Out of 10 crystals of space group Cm, we look for one with a maximum zone-centre phonon frequency without LO shift of 459 cm⁻¹, within 10 cm⁻¹, and compute the maximum zone-centre phonon frequency without LO shift one candidate at a time with PET-MAD-S 1.6 in UPET.

Here is the volume per atom for each candidate, taken from earlier calculations.

| candidate | volume per atom (Å³) |
|---|---|
| Cd6Te5Se | 34.11 |
| BaMgBr2F2 | 23.55 |
| Ge7SnPb4 | 29.98 |
| Al5Sb2As2P | 24.86 |
| AlGa4Sb4N | 24.66 |
| Zn2Cd3TeSe4 | 27.40 |
| AlCdAgTe3 | 32.18 |
| Si7Sn5 | 25.84 |
| Al2GaIn2P5 | 22.39 |
| W4MoN5 | 10.11 |

Here the volume per atom helps us. For crystals of space group Cm, earlier results show that a larger volume per atom mostly means a lower maximum zone-centre phonon frequency without LO shift, so we pick candidates accordingly.

1. We try AlCdAgTe3 first and find 323 cm⁻¹.
2. Since we're below the target, we try Si7Sn5, with its smaller volume per atom of 25.84 Å³. It gives 465 cm⁻¹.

That is the one we want, so we stop the search after two runs.